The task is set for GaAgO2 (R-3m). At which strain along [0001] under uniaxial stress does its density come to 6.860 g/cm³, within 0.005 g/cm³? Calculations with LAK in VASP are used to answer this. Available settings: -0.8, 0, +0.8 and +1.6 %. No other settings can be run.

A first run at 0 % gives 6.921 g/cm³. The present value is too high. The side to search is set by a known relation: stretching a crystal usually lowers its density. Accordingly +0.8 % is used. It yields 6.892 g/cm³. From a linear estimate, the target is expected near +1.68 %. So +1.6 % is used, as the closest setting. The result is 6.861 g/cm³. With this, the tolerance is met after three runs. No further runs are made.